This report tracks a search among 12 crystals of space group Imm2 for a density of 2.75 g/cm³ within 0.20 g/cm³, using PET-OMat-S+D3(BJ) in UPET, one candidate per run. Known mean atomic masses of the candidates:

| candidate | mean atomic mass (u) |
|---|---|
| Zr3Ge3N8 | 43 |
| WMoTe2Se2 | 115 |
| GaB3P2N2 | 24 |
| CuIrF8 | 41 |
| W3MoSe8 | 107 |
| AlGa2P3 | 43 |
| AlGaInSb3 | 96 |
| Ga3AsP2 | 58 |
| WMo3Se8 | 92 |
| ZnHg4Te5 | 151 |
| Mg5TeSeS3 | 42 |
| Hf3Ge3N8 | 62 |

Among crystals of space group Imm2, a higher mean atomic mass has mostly gone with a higher density in earlier results, and the choice follows this.

ZnHg4Te5 comes first and gives 7.43 g/cm³.

Too high. We move to a lower mean atomic mass and take Hf3Ge3N8 (62 u), which gives 8.60 g/cm³.

The result for Hf3Ge3N8 moved away from the target, against the rule of thumb, so mean atomic mass is not all that counts. The search continues. Since the value is too high, we pick GaB3P2N2, whose mean atomic mass is lower at 24 u. The result is 2.86 g/cm³.

At 2.86 g/cm³, GaB3P2N2 meets the target after three runs.